From 13 crystals that contain gallium, a crystal is to be identified whose Young's modulus is 391.3 GPa, within 10.0 GPa. The Young's modulus is obtained one candidate at a time from SevenNet-l3i5+D3(BJ) calculations in SevenNet 0.13.0. Earlier calculations give the following values of mean nearest-neighbour distance for the candidates.

```
candidate            mean nearest-neighbour distance (Å)
AlGa4As4P (Cm)                                      2.41
GaIn4P5 (I-4)                                       2.46
Al5GaN6 (P31m)                                      1.89
Ga4TeSe2S (P3m1)                                    2.47
GaInSeS (Pm)                                        2.48
GaIn3Se3S (Pm)                                      2.53
GaIn4Sb5 (I-4)                                      2.74
GaInSeS (P-6m2)                                     2.49
Al5Ga2InSb4As4 (P1)                                 2.53
Ga4Se3S (Pm)                                        2.42
GaIn3Se3S (Cm)                                      2.54
AlGaB2N4 (Amm2)                                     1.70
Al4GaAsP4 (I-4)                                     2.36
```

Among crystals that contain gallium, the Young's modulus has in earlier results mostly fallen as the mean nearest-neighbour distance rises, and the search is guided accordingly.

1. The first crystal calculated is GaIn3Se3S (Pm), with a result of 32.0 GPa.
2. As the value falls short of the target, the next candidate should have a smaller mean nearest-neighbour distance. This is AlGaB2N4, at 1.70 Å, which gives 394.9 GPa.

This crystal is therefore the one sought, and the search ends.